Using VASP with PBEsol, we calculate the effective hole mass of 9 crystals of space group P4/mmm that contain iodine, one at a time, until one reaches 0.878 mₑ within 0.030 mₑ. The table below lists the minimum direct gap for every candidate, taken from earlier calculations.

```
candidate   minimum direct gap (eV)
Na4SrSe2I2                      2.1
Rb3I2Br                         3.5
Tl2SnPbI6                       0.4
NaTlI2                          2.3
Na2SnPbI6                       0.5
Cs2IBr                          4.0
CsPbI2Br                        1.2
CsNaPb2I6                       1.2
SrLi4Se2I2                      2.0
```

Earlier results for crystals of space group P4/mmm that contain iodine show that those with a larger minimum direct gap mostly have a larger effective hole mass, which guides our choice among them.

The first candidate is Na2SnPbI6, with an effective hole mass of 0.051 mₑ. Since the value falls short, we try Rb3I2Br, whose minimum direct gap is larger at 3.5 eV. It gives 0.899 mₑ. This crystal fits the search, and no further candidates need to be checked.